### Finding the strain along [001] under uniaxial stress that gives La3Al2FeO9 (P4/mmm) a chosen transverse strain

For La3Al2FeO9 (P4/mmm), we look for the strain along [001] under uniaxial stress at which the transverse strain comes to -0.77 %, within 0.09 %. Each run is a calculation with CHGNet 0.3.0 in the chgnet package. Calculations are available only at the following settings: -3, -1.5, +1.5 and +3 %.

Our starting point is +1.5 %, which gives -0.38 %. The value so far is too high. Since a crystal that is stretched in one direction usually shrinks across it, the next setting should lie on the side this indicates, so we try +3 %. It gives -0.79 %. The search therefore ends after two runs, since the result is within the tolerance. An interpolation between the runs places a value of exactly -0.77 % at roughly +2.93 %.